For NaCNO (R3m), the pressure is varied until the minimum direct gap equals 5.45 eV within 0.01 eV. All runs use r2SCAN in VASP 6.6.1. Runs can be performed at the following settings only: 0, 2.5, 5, 7.5 and 10 GPa.

First, 0 GPa is tried, giving 5.18 eV. An extreme setting was used first and produced a result below the target. Only one side of the range is left to search. 5 GPa gave 5.35 eV.

A straight line through the two latest results meets the target at about 7.9 GPa. The setting 7.5 GPa is taken as nearest and gives 5.40 eV. The last two runs, joined by a straight line, point to about 10.0 GPa. At 10 GPa, the nearest available, 5.45 eV is obtained. This is close enough to the target. The search was completed in four runs.

The table below lists the runs described above, in the sequence in which they were performed.

| pressure (GPa) | minimum direct gap (eV) |
|---|---|
| 0 | 5.18 |
| 5 | 5.35 |
| 7.5 | 5.40 |
| 10 | 5.45 |